We search for the strain along [001] under uniaxial stress that brings the mean nearest-neighbour distance of Fe7Co4Ni3 (P4/mmm) to 2.465 Å, within 0.001 Å, using PBE calculations in the unnamed plane-wave code. Runs can be made at -2, -1, 0, +1 and +2 % and at no other settings.

Starting at 0 %, the result is 2.470 Å. Because stretching a crystal usually moves its atoms apart, a value that is too high points to the next setting, -2 %. It gives 2.465 Å. The result is within tolerance, which ends the search after two runs.